The task is to find the strain along [001] under uniaxial stress that brings the mean nearest-neighbour distance of Y2Hf2O7 (Fd-3m) to 2.133 Å, within 0.001 Å, using PBE in GPAW. Here the choice is fixed in advance: a run is possible at -2, -1, 0, +1 and +2 % and at no other setting.

First we try 0 %, which gives 2.136 Å. Here is the reasoning. The value is too high, and stretching a crystal usually moves its atoms apart. Following that, we pick -2 % and get 2.130 Å. Put a straight line through the last two results and it crosses the target around -1.0 %. The closest setting on offer is -1 %, which gives 2.133 Å. Close enough to 2.133 Å, and the search ends after three runs.